**Finding the pressure that gives GaBPN (P3m1) a chosen volume per atom**

Which pressure gives GaBPN (P3m1) a volume per atom of 12.13 Å³, within 0.05 Å³? Runs with vdW-DF-C09 in SIESTA settle it. Calculations can be done at 0, 2, 4 and 6 GPa and at no other setting.

At 2 GPa the result is 12.57 Å³. 6 GPa comes next, because pressure lowers the volume per atom and the value so far is too high. It gives 11.97 Å³. By a straight line through the last two points, the target lies at about 4.9 GPa. 4 GPa is the nearest setting and gives 12.24 Å³. Neither neighbour is within the tolerance: 4 GPa and 6 GPa bracket 12.13 Å³ but both miss. Closest: 4 GPa, at 12.24 Å³. A straight line between the two gives roughly 4.8 GPa.